This section determines the strain along [001] under uniaxial stress for which SiC (zinc blende) attains a mean nearest-neighbour distance of 1.873 Å, to within 0.001 Å, using LDA calculations in ABINIT 10.8.3. For this question, the available settings are -3, -2, -1 and 0 %. Runs at any setting in between cannot be made.

The search begins at -1 %, where the result is 1.870 Å.

So far the value is too low. Since stretching a crystal usually moves its atoms apart, the next setting should lie on the side that corrects this, and 0 % was chosen. It gave 1.873 Å. The value now agrees with the target of 1.873 Å within the tolerance, and the search is complete after two runs.